Identifying a crystal with the target effective electron mass among crystals of space group C2/m that contain selenium

We search 8 crystals of space group C2/m that contain selenium for an effective electron mass of 0.221 mₑ, within 0.040 mₑ, with one PBEsol calculation in GPAW 26.7.0 per candidate. The table lists the band gap of each candidate from previous calculations.

| candidate | band gap (eV) |
|---|---|
| Sr2MgB2Se6 | 0.977 |
| BiSbTe2Se2 | 0.305 |
| Cs2SiSe3 | 2.116 |
| Rb2CaHfSe4 | 0.891 |
| Sb3Se4Br | 0.674 |
| Cs2SnSe3 | 1.744 |
| Pb7Bi4Se13 | 0.383 |
| Cs2GeSe3 | 1.602 |

Earlier results for crystals of space group C2/m that contain selenium show that those with a larger band gap mostly have a larger effective electron mass, which guides the choice.

The search begins with Cs2SiSe3, with an effective electron mass of 1.204 mₑ. Since the result is too high, we turn to a smaller band gap and take Sb3Se4Br (0.674 eV). It gives 0.244 mₑ. This result is within tolerance of the target, so this is the crystal sought.